The aim is to find, among 12 crystals of space group P3m1 that contain phosphorus, a crystal whose longitudinal speed of sound equals 3.85 km/s to within 0.10 km/s. Candidates are evaluated successively by PET-MAD-S 1.6 calculations with UPET.

The following table gives the known mean atomic mass for all candidates.

| candidate | mean atomic mass (u) |
|---|---|
| Ga4SbAs2P | 72.7 |
| In4Sb2AsP | 101.1 |
| Ga6Sb3AsP2 | 76.7 |
| Al4SbAs2P | 51.3 |
| Al8Sb3As2P3 | 51.5 |
| Al2GaSbP2 | 51.2 |
| Al6PN5 | 21.9 |
| Ga4Sb2AsP | 78.5 |
| In2SbP | 95.6 |
| GaInBiP | 106.1 |
| Nb5MoP3C3 | 57.5 |
| In4SbAs2P | 95.2 |

The choice of the next candidate is informed by earlier results for crystals of space group P3m1 that contain phosphorus, in which the longitudinal speed of sound tends to be lower where the mean atomic mass is higher.

For the first candidate, Nb5MoP3C3, the calculation yields 7.27 km/s. The result being too high, the search proceeds to GaInBiP, whose mean atomic mass of 106.1 u is higher. It returns 3.32 km/s. From a straight line through the last two results, a mean atomic mass of about 99.6 u is expected to meet the target. The remaining candidate nearest to this is In4Sb2AsP, at 101.1 u, giving 3.89 km/s. Accordingly, this is the crystal in question, and the search ends here.